The workflow varies the share of W replaced by Nb for WSeS (single layer). It stops when the calculated lattice parameter a is within 0.01 Å of 3.37 Å. All runs use PBE in CP2K. Calculations are restricted to the settings 0, 25, 50, 75 and 100 %.

Run one uses 25 %. It yields 3.30 Å. The value is too low. One run is not enough to know which way to go. A second run at 50 % provides this. It gives 3.33 Å.

A straight line through the last two runs reaches the target at about 83 %. The nearest available setting is 75 %. The run at 75 % gives 3.37 Å. The target of 3.37 Å is reached within the tolerance. The search stops after three runs.